This section searches 8 films that contain bromine for a minimum direct gap of 2.32 eV within 0.10 eV, calculating one candidate at a time with LDA in VASP.

For each candidate, the table below gives the mean nearest-neighbour distance obtained in previous calculations.

| candidate | crystal structure | film | mean nearest-neighbour distance (Å) |
|---|---|---|---|
| Si3Br(0001) | – | 10 Å, H-capped, Br at the surface | 2.280 |
| Na4Br2O(001) | I4/mmm | 7.3 Å | 2.459 |
| Li5Br2Cl3(11-20) | R-3m | 5.4 Å | 2.456 |
| K2BrCl(10-10) | R-3m | 5.1 Å | 3.036 |
| CsPbBr3(010) | Pnma | 9.0 Å | 2.932 |
| BaSrCuBrO2(11-20) | R3m | 6.1 Å | 2.177 |
| RbBr(110) | CsCl type | 22.4 Å | 3.425 |
| MgSn2Br6(10-10) | P-31m | 6.1 Å | 2.666 |

The selection relies on a trend found earlier for films that contain bromine: a larger mean nearest-neighbour distance mostly accompanies a larger minimum direct gap.

1. Starting with RbBr(110), one obtains 3.74 eV.
2. The value lies above the target. Choosing a smaller mean nearest-neighbour distance, the next candidate is CsPbBr3(010) at 2.932 Å, giving 3.01 eV.
3. A linear estimate from the last two results puts the target near a mean nearest-neighbour distance of 2.466 Å. The closest remaining candidate is Na4Br2O(001), with 2.459 Å, which yields 2.20 eV.
4. Too low a result calls for a larger mean nearest-neighbour distance. The candidate MgSn2Br6(10-10), at 2.666 Å, gives 2.36 eV.

Since this crystal matches the target of 2.32 eV, the search concludes with it.